How biaxial strain in the (10-10) plane controls the in-plane stress of Pd (hcp)

The task: find the biaxial strain in the (10-10) plane at which the in-plane stress of Pd (hcp) comes to -2.482 GPa, within 0.400 GPa. The runs use PET-OMAD-S in UPET. For this search, the available settings are -2, -1, +1 and +2 %. Values in between cannot be calculated.

The first run, at -1 %, gives -1.552 GPa.

Here the result is too high. It is known that more stretching needs more tensile stress. Following this, we try -2 %. It yields -3.706 GPa. Between -2 % and -1 % lies the target, -2.482 GPa. These two settings are neighbours. Yet neither result is within the tolerance. The nearer one is -1 %, giving -1.552 GPa. Drawing a straight line between them, the target is reached at about -1.4 %.